This page records a search for the biaxial strain in the (100) plane at which the minimum direct gap of Ge2SiN4 (Cc) comes to 2.82 eV, with a tolerance of 0.03 eV. All runs use LDA in SIESTA 5.4.2. The geometries used here come from an earlier relaxation with PBEsol. The runs are restricted to -1.5, 0, +1.5 and +3 %. No other settings can be used.

We start at +1.5 %, which gives 2.53 eV.

That is too low, and a single run does not show which way to go, so a second run is made at 0 %. It gives 2.73 eV.

The last step went the right way but not far enough, so the next run is at −1.5 %, further on. It gives 2.83 eV.

This meets the target of 2.82 eV within the tolerance, so no further runs are needed.